We sought the strain along [100] under uniaxial stress at which W3MoS8 (Imm2) had a mean nearest-neighbour distance of 2.3997 Å, within 0.0007 Å, and answered the question with PBE+D3(BJ) in VASP. Calculations could be performed at -3, -2, -1 and 0 %, and at these settings alone.

The value obtained in the first run, at -2 %, was 2.3950 Å.

The current result was too low. As stretching a crystal usually moves its atoms apart, the setting was moved to -1 %, where the value came out at 2.4001 Å.

With this value inside the tolerance, the search was complete after two runs.

An interpolation between the runs placed a value of exactly 2.3997 Å at about -1.08 %.